We look for a crystal with a mean nearest-neighbour distance of 2.00 Å, allowing 0.04 Å. There are 15 candidates, all crystals of two elements. The calculations use r2SCAN in VASP, one candidate at a time.

The candidates and their known mean atomic mass are listed here.

```
candidate          mean atomic mass (u)
MoB2 (P6_3/mmc)                    39.2
CoNi3 (R-3m)                       58.8
WN2 (P6_3/mmc)                     70.6
RbO (P6_3/mmc)                     50.7
LaSb (rock salt)                  130.3
Co3W (Cu3Au type)                  90.2
Li3N (P6/mmm)                       8.7
Si7C (P-4m2)                       26.1
AlAu (P4/nmm)                     112.0
In2O3 (P-3m1)                      55.5
ZrRh (CsCl type)                   97.1
W3Mo5 (P2/m)                      128.9
Ni4B3 (Pnma)                       38.2
VPd2 (Immm)                        87.9
OsSb2 (Pnnm)                      144.6
```

For crystals of two elements, those with a higher mean atomic mass mostly have a larger mean nearest-neighbour distance. This guides the choice. First candidate: AlAu. Result: 2.57 Å. That is too high. So a crystal with a lower mean atomic mass is next: In2O3, with 55.5 u. It gives 2.16 Å. Draw a straight line through the last two results. It meets the target at a mean atomic mass of about 33.5 u. So we try Ni4B3, whose mean atomic mass is 38.2 u. It gives 1.98 Å. This crystal matches the target. The search ends.